Memo: which of the crystals with the rock-salt structure meets the wanted lattice parameter a

The question is which of 9 crystals with the rock-salt structure has a lattice parameter a of 6.0114 Å, within 0.0600 Å. I calculate the lattice parameter a with AM05 in Quantum ESPRESSO, one candidate at a time. The mean atomic mass is already known for every candidate and is listed below.

| candidate | mean atomic mass (u) |
|---|---|
| RuSi | 64.58 |
| BiTe | 168.29 |
| ScN | 29.48 |
| GaN | 41.87 |
| ZrN | 52.62 |
| CdTe | 120.00 |
| ScS | 38.51 |
| MgTe | 75.95 |
| CdO | 64.20 |

I picked the candidate using earlier results for crystals with the rock-salt structure, where the lattice parameter a is mostly larger when the mean atomic mass is higher. For BiTe, the first candidate, I get 6.4044 Å. The value lies above the target, which points to a lower mean atomic mass. The next candidate is CdTe, with 120.00 u, and it yields 6.0230 Å. This crystal meets the criterion, so I stopped after two runs.